Using PET-OMAD-S in UPET, we look for the pressure that brings the lattice parameter a of AlInSbAs (R3m) to 4.28 Å, within 0.01 Å. Keep in mind that the settings are fixed in advance. Only 0, 0.5, 1 and 2 GPa can be used.

A first calculation at 0 GPa yields 4.33 Å. At this point the value is too high. It is known that pressure usually shortens the lattice parameters, so the search moves to 0.5 GPa. The result there is 4.32 Å.

The last two runs define a straight line, which crosses the target at about 2.50 GPa. At 2 GPa, the nearest available setting, the result is 4.28 Å. This is within the tolerance, so the search ends after three runs.